Matching a required band gap within a set of crystals of space group P6_3/mmc

The aim is to find, among 9 crystals of space group P6_3/mmc, one with a band gap of 4.0 eV to within 0.1 eV. I compute the band gap for one candidate at a time using revPBE+D3(BJ) in CP2K 2026.2. Earlier calculations give the volume per atom for each candidate, as summarised below.

\begin{tabular}{lr}
\hline
candidate & volume per atom (Å³) \\
\hline
InTe & 34.916 \\
AlInS3 & 20.041 \\
GaSe & 24.053 \\
C & 5.605 \\
InSe & 29.020 \\
AlInSe3 & 23.672 \\
AlInO3 & 11.007 \\
AlN & 9.463 \\
GaS & 20.779 \\
\hline
\end{tabular}

In earlier results for crystals of space group P6_3/mmc, candidates with a larger volume per atom mostly showed a smaller band gap. I choose the next candidate accordingly. InTe is calculated first and gives 0.3 eV. The result falls short of the target. I therefore choose AlInO3, whose volume per atom is smaller at 11.007 Å³, and obtain 2.3 eV. The value lies below the target, so I select C, with a smaller volume per atom of 5.605 Å³. I find 3.9 eV. The value agrees with 4.0 eV within the tolerance, so this crystal is the answer to the search.